Which of 13 crystals that contain nickel has a density of 11.81 g/cm³, within 0.20 g/cm³? The density is calculated with PBE in GPAW, one candidate at a time.

The mean atomic mass is already known for each candidate:

| candidate | structure | mean atomic mass (u) |
|---|---|---|
| Co2Ni2SiGe3 | P1 | 60.2 |
| BaNi2GeSn | I4mm | 89.2 |
| Li2Mg4NiPt | R-3m | 45.6 |
| InNiCuPd | F-43m | 85.9 |
| NiPdSi2 | Pmc2_1 | 55.3 |
| CeNiSi2 | Cmcm | 63.7 |
| InCoNi | P6_3/mmc | 77.5 |
| NiRuSi | half-Heusler | 62.6 |
| CrFeNi2 | P4mm | 56.3 |
| MnNi2Pt | C2/m | 91.9 |
| NiPt2Ge2 | Amm2 | 118.8 |
| MnNi2Ge | Heusler | 61.2 |
| SrGaNi2Si | I4mm | 60.6 |

Earlier results for crystals that contain nickel show that those with a higher mean atomic mass mostly have a higher density. This trend guides the choice of candidates, and it applies only to crystals that contain nickel.

1. A first calculation for NiPdSi2 yields 6.72 g/cm³.
2. The next candidate, BaNi2GeSn, has a higher mean atomic mass of 89.2 u and gives 6.66 g/cm³.
3. Contrary to the rule of thumb, BaNi2GeSn moves the result away from the target, which shows that the mean atomic mass is not the only factor. The search continues. The next candidate, NiPt2Ge2, has a higher mean atomic mass of 118.8 u and gives 12.70 g/cm³.
4. Above target, so a lower mean atomic mass is needed. MnNi2Pt, at 91.9 u, gives 11.80 g/cm³.

This crystal is the one that was looked for. No further candidates are checked.